Task: find the strain along [110] under uniaxial stress at which the band gap of Zn3P2 (P4_2/nmc) reaches 0.22 eV, within 0.01 eV. Calculations use PBE in GPAW 26.7.0. The calculations cover -3, -2, -1 and 0 %. No other settings are available.

At 0 %, the first calculation gives 0.31 eV.
Run one was made at an extreme setting and came out too high. That leaves settings on one side only. −2 % is next, with a result of 0.25 eV.
A linear estimate puts the target near −3.0 %. The run at −3 %, the nearest available, gives 0.22 eV.
This is within the tolerance. The search ends after three runs.